# Crystals of space group P-3m1 selected by their shear modulus

Among 8 crystals of space group P-3m1, we search for one whose shear modulus equals 121.4 GPa to within 4.0 GPa. Each candidate is calculated in turn with PET-OMat-S in UPET 0.3.1.

The mean nearest-neighbour distance of every candidate is already known from earlier calculations and is collected below.

```
candidate    mean nearest-neighbour distance (Å)
SnPb2Te2Se                                3.1664
Hf2TaC3                                   2.2790
In2Cu9Sn                                  2.7207
Al3Fe2Ni                                  2.4648
BaSrPt2P2                                 2.7208
TiNb3Al2Ru6                               2.6751
Ta4V6SiSn                                 2.6125
ZrNbN2                                    2.2843
```

Earlier results for crystals of space group P-3m1 show that those with a larger mean nearest-neighbour distance mostly have a lower shear modulus. This trend guides the choice among the candidates. The first candidate is SnPb2Te2Se, and its shear modulus comes out as 20.1 GPa. That falls short of the target, which points to a smaller mean nearest-neighbour distance. The next candidate is TiNb3Al2Ru6 (2.6751 Å), and it yields 101.6 GPa. Drawing a straight line through the two most recent results, the target corresponds to a mean nearest-neighbour distance of roughly 2.5557 Å. Of the candidates left, Ta4V6SiSn (2.6125 Å) is nearest, and its result is 70.3 GPa. Against the guiding tendency, Ta4V6SiSn ends up further from the target, a reminder that the mean nearest-neighbour distance is not all that counts. We carry on. Since the value is too low, we move to a crystal with a smaller mean nearest-neighbour distance, namely ZrNbN2 at 2.2843 Å. Its result is 123.0 GPa. Since this result falls within the tolerance, this is the crystal that was sought, found after four runs.